Goal: find which of 14 crystals of space group P6_3mc comes to a volume per atom of 10.8 Å³, within 0.5 Å³. I ran PBEsol in the unnamed plane-wave code, one candidate after another.

For each candidate the mean atomic mass is already known and given here.

```
candidate	mean atomic mass (u)
WC	97.9
Ga2InAs3	79.8
LuPdGe	118.0
WSiC2	59.0
GeC	42.3
LaAuPb	181.0
NaZnP	39.8
ZrC	51.6
AlIn2N3	49.8
Zn2CdS3	56.6
Mg2Ni3O8	27.1
CuGeSN	45.6
Al2GaN3	27.6
Ca2GeO4	31.0
```

In earlier results for crystals of space group P6_3mc, the volume per atom is mostly larger when the mean atomic mass is higher. This trend guides the choice.

For CuGeSN, the first one I calculated, the volume per atom is 19.6 Å³. Too high. I moved to Mg2Ni3O8, whose mean atomic mass is lower at 27.1 u, and got 9.7 Å³. From a linear estimate over the last two runs, the mean atomic mass should be about 29.2 u. The closest remaining candidate is Al2GaN3 at 27.6 u, which gives 10.8 Å³. This crystal fits the target within the tolerance, and I stopped the search after three runs.